In this section I look for the thickness of a film with (110) faces that brings the electron affinity of Na2Se (antifluorite) to 2.069 eV, within 0.020 eV, with calculations done in GPAW 26.7.0 at the HSE06@PBE level. For the structures, I used geometries that had been relaxed earlier with r2SCAN. Only the settings 4.8, 9.7, 14.5 and 19.3 Å were available for the runs.

At 19.3 Å, the first calculation gives 2.429 eV. Run one used an end setting and came out too high. That leaves settings on one side only. Next is 14.5 Å, which gives 2.409 eV. Because the last step was in the right direction but too small, 4.8 Å was tried next, further along, and it gives 2.071 eV. That is within the tolerance, so this run concluded the search.

The following table brings together each of these runs, listed in the order they were done.

```
thickness (Å)  electron affinity (eV)
19.3                            2.429
14.5                            2.409
4.8                             2.071
```